Goal: find the biaxial strain in the (11-20) plane at which Al4C3 (R-3m) has a maximum zone-centre phonon frequency without LO shift of 749 cm⁻¹, within 6 cm⁻¹. We use PBEsol calculations in VASP. The data set covers 0, +1.5, +3 and +4.5 % and no other settings.

Run 1 is at +1.5 %. The result is 820 cm⁻¹. This is too high. One run does not show which way to go, so a second run is made at +3 %. It gives 784 cm⁻¹.

Drawing a straight line through the last two results puts the target near +4.5 %. The closest setting we can use is +4.5 %. The result is 748 cm⁻¹. The target is met within the tolerance. The search ends after three runs.